There are 9 films with (11-20) faces that contain selenium to choose from. The aim is an ionisation energy of 5.348 eV, within 0.070 eV. Candidates are calculated one after the other with PBEsol in VASP 6.6.1.

The band gap of every candidate is known from earlier calculations. It is shown below.

```
candidate           crystal structure   film  band gap (eV)
PdTeSe(11-20)                    P3m1  3.9 Å          0.150
MgPbSeS(11-20)                  P-6m2  9.9 Å          0.963
Zn4HgTe2Se3(11-20)                R3m  8.3 Å          1.387
Zn2SeS(11-20)                    P3m1  3.9 Å          2.965
Zn3Te2Se(11-20)                  P3m1  6.3 Å          1.591
Mg5SeS4(11-20)                    R3m  8.1 Å          3.006
MgSnPbSe3(11-20)                 P3m1  6.2 Å          0.291
Zn3Cd2SeS4(11-20)                 R3m  4.0 Å          2.338
ZnHgSe2(11-20)                    R3m  4.1 Å          1.659
```

For films with (11-20) faces that contain selenium, earlier results link band gap and ionisation energy. When the band gap is larger, the ionisation energy is mostly higher as well. This guides the search.

MgSnPbSe3(11-20) is the first candidate. It gives an ionisation energy of 4.465 eV. This result is too low. A crystal with a larger band gap is tried next. That is Zn3Te2Se(11-20), with a band gap of 1.591 eV. It gives 5.355 eV. This value is close enough to 5.348 eV. The search is complete after two runs.